From a pool of 8 crystals that contain aluminium, one candidate at a time is calculated with HSE06 in VASP 6.6.1, with the goal of finding a band gap of 4.006 eV to within 0.100 eV. The calculations employ structures relaxed in advance with PBE.

Each candidate is listed below together with its mean atomic mass, which is known beforehand.

```
candidate             mean atomic mass (u)
ScAlIn2O6 (R3)                        39.8
CaLiAlF6 (P-31c)                      20.9
SrAl2S4 (Cccm)                        38.5
YAl3P2N2 (Cm)                         32.5
AlGa2InSb4 (P-4m2)                    96.0
Al3In3SbAs3P2 (P31m)                  69.5
AlAs (wurtzite)                       51.0
AlGaIn2O6 (R3)                        42.2
```

Previous results for crystals that contain aluminium reveal an inverse correlation: those with a higher mean atomic mass mostly exhibit a smaller band gap. This informs the order of evaluation. AlGaIn2O6 is calculated first and gives 3.547 eV. The result is below the target, so ScAlIn2O6, with a lower mean atomic mass of 39.8 u, is calculated next and gives 3.957 eV. Agreement with 4.006 eV is achieved within the tolerance, identifying this crystal as the one sought.